The task is to find the pressure that brings the lattice parameter a of TaAl2 (P6_222) to 4.91 Å, within 0.01 Å. Each run is a calculation with AM05 in VASP 6.6.1. The allowed settings are 0, 4, 8, 12 and 16 GPa, and no others.

Start with a run at 16 GPa. This gives 4.79 Å. The value so far is too low. We know that pressure usually shortens the lattice parameters. This tells us which side to search. The next setting is 8 GPa, and it gives 4.87 Å. A straight line through the last two runs reaches the target at about 4.0 GPa. The nearest available setting is 4 GPa. It gives 4.91 Å. The tolerance is met. The search took three runs.